**Matching a target minimum direct gap within a set of crystals that contain selenium**

The question here is which of 15 crystals that contain selenium has a minimum direct gap of 2.9 eV to within 0.1 eV. We calculate the minimum direct gap candidate by candidate with r2SCAN+D3(BJ), using the unnamed code.

The mean atomic mass is already known for every candidate and is listed below.

```
candidate    structure  mean atomic mass (u)
MoSeS             Pnma                  69.0
WMo3Se8          P-6m2                  92.0
Mg2ZnCdSe4          Pm                  67.8
In8Se5S3          P3m1                  88.1
Sb4TeSe5            Cm                 100.9
SiSe2             Ibam                  62.0
H8Se3C16    P2_12_12_1                  16.2
GaHgSeS          P-6m2                  95.3
InSbTe2Se          R3m                 114.2
PtSnSe2S2         P2/m                  89.3
ZrSnSe4          P-3m1                  87.6
Sr5TeSe4          I4/m                  88.2
Zr3TiSe8          Pmm2                  79.4
In2TeSe            R3m                 109.1
GaPSe2S2            C2                  53.8
```

Earlier results for crystals that contain selenium show that those with a higher mean atomic mass mostly have a smaller minimum direct gap, and we use this to guide the choice among them. For InSbTe2Se, the first candidate, we obtain 0.5 eV. Since the value is too low, the next candidate should have a lower mean atomic mass. We chose GaPSe2S2, with 53.8 u, and found 2.3 eV. The result falls short of the target, which points to a lower mean atomic mass. We therefore take H8Se3C16 (16.2 u) and obtain 2.9 eV. This is close enough to 2.9 eV to satisfy the tolerance, and we take this crystal as the result.